Calculations with PBE in CP2K 2026.2 serve to find the strain along [0001] under uniaxial stress that brings the minimum direct gap of GaN (wurtzite) to 1.667 eV, to within 0.004 eV. Calculations are available only at -2, -1, 0, +1 and +2 %, so the answer must be chosen from these settings.

A first calculation at 0 % yields 1.613 eV. The value is below the target. As a single point gives no direction, the next run is at -2 %, which yields 1.678 eV. The runs at -2 % and 0 % fall on either side of the target. A run at -1 %, lying between the two, gives 1.667 eV. The result is within the tolerance, which ends the search after three runs.